The target is a volume per atom of 14.44 Å³ for ZnAg2SiO4 (Pc), within 0.40 Å³. To find the share of O replaced by S that gives it, runs with PBEsol in VASP were made. Calculations can only be run at 0, 25, 62.5, 87.5 and 100 %.

With the first setting, 0 %, the value is 12.79 Å³.

A value that is too low, from a first run at an extreme setting, leaves settings on one side only. Next in line was 25 %, which gave 14.24 Å³. This lies within the tolerance, and the search ends here.